For GeSiC2 (R3m), the thickness of a film with (11-20) faces was sought at which the mean nearest-neighbour distance equalled 1.6769 Å to within 0.0020 Å. The mean nearest-neighbour distance was calculated with PBE using GPAW. The calculations were restricted to 4.8, 6.4, 7.9 and 9.5 Å, and no other settings were available.

The search began at 6.4 Å, where the result was 1.7032 Å. Being too high, the result called for a second run, since one run alone did not indicate the direction. At 4.8 Å, the value was 1.6766 Å. The target was reached at 4.8 Å, with a value of 1.6766 Å. The search had taken two runs.